This section searches 14 crystals of four elements for a maximum zone-centre phonon frequency without LO shift of 1084.07 cm⁻¹, with a tolerance of 20.00 cm⁻¹. Each candidate is calculated in turn with SevenNet-0 using SevenNet.

Earlier calculations provide the mean nearest-neighbour distance for all candidates. These values are collected below.

```
candidate,structure,mean nearest-neighbour distance (Å)
ZrHf2SnO8,Amm2,2.06
TiIr2RuO8,Cmm2,1.97
TaNbAsP,Imm2,2.56
Zr2Cr2SiC3,P3m1,2.21
ScTaPb2O6,Amm2,2.06
CoNiCuRu,I-4m2,2.56
Ba3SrBi2O9,P-3m1,2.32
Cs2LiFeF6,P-3m1,2.23
ZnHgTeSe,Pmm2,2.62
MgZnB4C4,P2/m,1.73
Cs2TiPCl,P-6m2,3.04
NaPb2BiO6,P4mm,2.16
MnFeCo2Pt4,Pmm2,2.59
Al2RuBiO6,R3,1.95
```

Within crystals of four elements, earlier results link a larger mean nearest-neighbour distance to a smaller value of maximum zone-centre phonon frequency without LO shift in most cases. The candidates are chosen accordingly.

The search starts with CoNiCuRu, whose maximum zone-centre phonon frequency without LO shift comes out as 227.32 cm⁻¹. To raise the value, the next candidate is MgZnB4C4, with a smaller mean nearest-neighbour distance of 1.73 Å. Its result is 1082.70 cm⁻¹. With this result the search for a crystal matching 1084.07 cm⁻¹ is complete.